**A search among crystals of space group R3m for a given density of states near the Fermi level**

To find a crystal among 10 crystals of space group R3m whose density of states near the Fermi level equals 0.947 states/eV per atom within 0.030 states/eV per atom, we calculated the density of states near the Fermi level candidate by candidate using WC in GPAW 26.7.0. Structural relaxation had been carried out separately with PBEsol before the properties were computed. Each candidate's mean atomic mass was known beforehand and is given in the table below.

| candidate | mean atomic mass (u) |
|---|---|
| WMoC | 97.3 |
| VMoC | 53.0 |
| TlCdSbS | 117.7 |
| InSbSe3 | 94.7 |
| NbCrSiC | 46.2 |
| CoPdSeO | 65.1 |
| TiMoC | 51.9 |
| Zn2CuAuGe2 | 89.4 |
| GaInBiSb | 128.8 |
| Ni4AgAuSn2 | 97.1 |

Earlier results for crystals of space group R3m show that those with a higher mean atomic mass mostly have a lower density of states near the Fermi level, and this trend guided the choice among the candidates.

1. For the first candidate, TiMoC, we obtain a density of states near the Fermi level of 0.748 states/eV per atom.
2. As the value lies below the target, the search continued with NbCrSiC, which has a lower mean atomic mass of 46.2 u and gives 0.946 states/eV per atom.

This crystal is therefore the one sought, and the search ended after two runs.